Finding the biaxial strain in the (001) plane that gives Al3Ga2As3P2 (Cm) a chosen band gap

The aim is to find the biaxial strain in the (001) plane at which Al3Ga2As3P2 (Cm) has a band gap of 1.318 eV, within 0.040 eV. Method: PBE in Quantum ESPRESSO 7.5. Runs are possible only at the following settings: 0, +1.2, +2.4 and +3.6 %.

At +3.6 % the result is 1.071 eV.

Starting at the extreme setting left a value that is too low. Every remaining setting lies on one side. The next run uses +1.2 % and gives 1.424 eV.

A straight line through the last two runs reaches the target at about +1.9 %. The nearest available setting is +2.4 %, which gives 1.247 eV.

Neither neighbour is within the tolerance: +1.2 % and +2.4 % bracket 1.318 eV but both miss. Closest: +2.4 %, at 1.247 eV. A straight line between the two gives roughly +1.9 %.